# Searching crystals of space group Cm that contain arsenic for a target density

The task is to find, among 16 crystals of space group Cm that contain arsenic, a crystal with a density of 5.35 g/cm³, within 0.08 g/cm³. Each candidate is calculated in turn with SevenNet-l3i5 in SevenNet. The candidates and their mean atomic mass, which is known in advance, are as follows.

| candidate | mean atomic mass (u) |
|---|---|
| In4As3P | 89 |
| Ga4SbAs3 | 78 |
| AlGa2In2As2P3 | 64 |
| Ga3InSb2AsP | 84 |
| AlIn4As4N | 80 |
| Ga4As3P | 67 |
| AlGaIn4As6 | 84 |
| Ga6SbAs3P2 | 69 |
| In3SbAs2 | 103 |
| Al2In4As5P | 77 |
| GaIn5Sb2As3P | 95 |
| Al4As3P | 45 |
| AlGa4SbAsP3 | 60 |
| Al4In4Sb3AsP4 | 71 |
| Al3Ga3AsP5 | 43 |
| Ga5InSb3As3 | 88 |

We let earlier results for crystals of space group Cm that contain arsenic guide the choice. In those, the ones with a higher mean atomic mass mostly have a higher density. We start with Al4In4Sb3AsP4, whose density comes out as 4.30 g/cm³. The value falls short, so we look for a higher mean atomic mass. GaIn5Sb2As3P has 95 u and gives 5.25 g/cm³. The last two results, joined by a straight line, call for a mean atomic mass of about 98 u. We take In3SbAs2, the nearest remaining match at 103 u, and get 5.35 g/cm³. With this result within the tolerance, we have found our crystal after three runs in total.